Screening crystals of space group Pmmm for a target density of states near the Fermi level

To find which of 10 crystals of space group Pmmm has a density of states near the Fermi level of 0.22 states/eV per atom within 0.03 states/eV per atom, I calculated the density of states near the Fermi level for one candidate at a time with PBEsol in VASP 6.6.1. Previous calculations have already provided the volume per atom of all candidates, as shown here:

| candidate | volume per atom (Å³) |
|---|---|
| Fe2CoPt | 12.17 |
| MnFeNi2 | 10.83 |
| Co5W | 11.14 |
| Y2PICl2 | 28.26 |
| ZrNbSiGe | 17.00 |
| TiNbMo2N4 | 9.89 |
| PtGe3S4 | 17.61 |
| MnAlNiIr | 12.76 |
| AlCuAg | 17.48 |
| Zr2TiNbSi4 | 16.13 |

A rule of thumb from earlier work on crystals of space group Pmmm: where the volume per atom is larger, the density of states near the Fermi level is mostly lower. This guides the choice here. The calculation for MnAlNiIr, the first candidate, gives 0.44 states/eV per atom. To bring the value down, the next candidate needs a larger volume per atom. That is ZrNbSiGe, with 17.00 Å³, which gives 0.56 states/eV per atom. That goes against the rule of thumb: ZrNbSiGe is further from the target, so the volume per atom alone doesn't decide it. We are above the target, so I chose PtGe3S4, which has a larger volume per atom (17.61 Å³). The calculation gives 0.35 states/eV per atom. Too high. A larger volume per atom should help, so Y2PICl2 is next, with a volume per atom of 28.26 Å³, and it gives 0.23 states/eV per atom. So this crystal is the one, found after four runs.